### What biaxial strain in the (100) plane gives ZrS (P4/nmm) the mean nearest-neighbour distance we want?

We want the biaxial strain in the (100) plane at which ZrS (P4/nmm) has a mean nearest-neighbour distance of 2.587 Å, to within 0.001 Å, and we find it with PBEsol calculations in Quantum ESPRESSO. The choice is limited to the settings that can actually be calculated, namely -1, 0, +1 and +2 %.

We start at 0 % and get 2.590 Å.

The value so far is too high. Since stretching a crystal usually moves its atoms apart, the next setting to try is −1 %, which gives 2.586 Å.

That is within the tolerance, so the search ends here after two runs.

Interpolated between the runs, the precise point for 2.587 Å lies near −0.75 %.